Which of 15 crystals that contain aluminium has a formation energy of -0.35 eV/atom, within 0.05 eV/atom? Candidates are calculated one at a time with PBEsol in VASP.

The mean nearest-neighbour distance of each candidate is known from earlier calculations. The values are listed below.

| candidate | structure | mean nearest-neighbour distance (Å) |
|---|---|---|
| YAlO3 | cubic perovskite | 1.991 |
| TiAl3 | C2/m | 2.752 |
| AlGaAsN | Pmc2_1 | 2.068 |
| Ti2TaAl12Mo | P4/mmm | 2.689 |
| Al2In2SbP3 | Pm | 2.473 |
| TiAl2Co2Ni | P-4m2 | 2.332 |
| Al2Au2SeS3 | C2 | 2.312 |
| NbAlRu2 | Heusler | 2.651 |
| AlBiAsP | Pmm2 | 2.499 |
| Al2In2As3P | Cm | 2.467 |
| AlGa5N6 | Cm | 1.927 |
| MnAlAu2 | Heusler | 2.725 |
| AlB2N3 | Cmc2_1 | 1.629 |
| AlInS3 | P6_3/mmc | 2.415 |
| AlRh3 | P6_3/mmc | 2.653 |

Among crystals that contain aluminium, a larger mean nearest-neighbour distance mostly goes with a higher formation energy. This is known from earlier results. We use it to choose the next candidate. The first candidate is AlGa5N6, with a formation energy of -0.77 eV/atom. Too low a result calls for a larger mean nearest-neighbour distance. The candidate YAlO3, at 1.991 Å, gives -3.34 eV/atom. The result for YAlO3 moved away from the target, against the rule of thumb. The mean nearest-neighbour distance is therefore not all that counts. Since the value is too low, TiAl3 is taken next for its larger mean nearest-neighbour distance of 2.752 Å. The result is -0.16 eV/atom. A straight line through the last two results puts the target at a mean nearest-neighbour distance of about 2.707 Å. Of the remaining candidates, Ti2TaAl12Mo comes nearest, with 2.689 Å. It gives -0.36 eV/atom. The crystal therefore meets the target. No further candidates were examined.